# Crystals that contain sulfur: search for a given minimum direct gap

To find which of 9 crystals that contain sulfur reaches a minimum direct gap of 2.74 eV within 0.08 eV, we ran r2SCAN calculations in VASP 6.6.1, one candidate at a time. The crystal structures had been relaxed with PBEsol before these calculations. The candidates and their already known mean atomic masses were as follows.

| candidate | structure | mean atomic mass (u) |
|---|---|---|
| LiLu4CuAg2S8 | Cm | 78 |
| Cs2Pt3Se2S2 | Fmm2 | 119 |
| MgHg2Te2S | Imm2 | 119 |
| ZnPb4Te3S2 | C2/m | 134 |
| Y3AlCdS7 | P6_3 | 53 |
| Cd5Hg2S7 | R3m | 85 |
| AgSbSO | P3m1 | 69 |
| MgCd3S4 | Cmmm | 61 |
| GeS2 | I-42d | 46 |

For crystals that contain sulfur, earlier results indicated that the minimum direct gap is mostly smaller where the mean atomic mass is higher. The choice was guided by this.

1. First calculated was Cs2Pt3Se2S2, with a minimum direct gap of 1.76 eV.
2. Since the result was too low, we chose Cd5Hg2S7, with a lower mean atomic mass (85 u). Its result was 0.81 eV.
3. Cd5Hg2S7 did not follow the rule of thumb: its result lay further from the target. The mean atomic mass was not all that mattered, so we kept going. Since the result was too low, we chose GeS2, with a lower mean atomic mass (46 u). Its result was 3.11 eV.
4. Following a straight line through the last two points, we aimed for a mean atomic mass of about 52 u. The nearest remaining crystal, Y3AlCdS7 at 53 u, gave 2.70 eV.

That matched the target of 2.74 eV, and no further crystals were checked.